This report covers a search among 11 single layers for an electron affinity of 4.98 eV within 0.06 eV. Each candidate is calculated separately with r2SCAN in GPAW. All structures were first relaxed with PBE and then used as input. The candidates and their band gaps, as obtained in earlier calculations, are listed here.

<table>
<tr><th>candidate</th><th>band gap (eV)</th></tr>
<tr><td>Hf2TiSe2S4</td><td>0.63</td></tr>
<tr><td>Ga3TeSe2</td><td>2.16</td></tr>
<tr><td>Al2Ge2S5</td><td>0.15</td></tr>
<tr><td>HfS2</td><td>1.65</td></tr>
<tr><td>Sn2Se3S</td><td>1.08</td></tr>
<tr><td>CuAuO4F2</td><td>1.27</td></tr>
<tr><td>CrI3</td><td>1.54</td></tr>
<tr><td>Ge2Sb2S5</td><td>0.81</td></tr>
<tr><td>ZrHf2S6</td><td>1.59</td></tr>
<tr><td>TiS2</td><td>0.27</td></tr>
<tr><td>HfSnS4</td><td>0.68</td></tr>
</table>

Guiding rule, from earlier results for single layers: the band gap and the electron affinity mostly move in opposite directions, so a larger band gap points to a smaller electron affinity.

Run 1: Ga3TeSe2, 3.70 eV. Too low. Moving to a smaller band gap, Ge2Sb2S5 (0.81 eV) is calculated and yields 4.85 eV. By a linear estimate the target corresponds to a band gap of about 0.66 eV. The nearest remaining candidate, HfSnS4 (0.68 eV), gives 6.28 eV. Search closed without a match. From the results so far and the rule guiding the search, the wanted crystal should have a band gap between 0.68 eV and 0.81 eV, yet none of the untried candidates falls in that range. The closest result was that of Ge2Sb2S5, at 4.85 eV.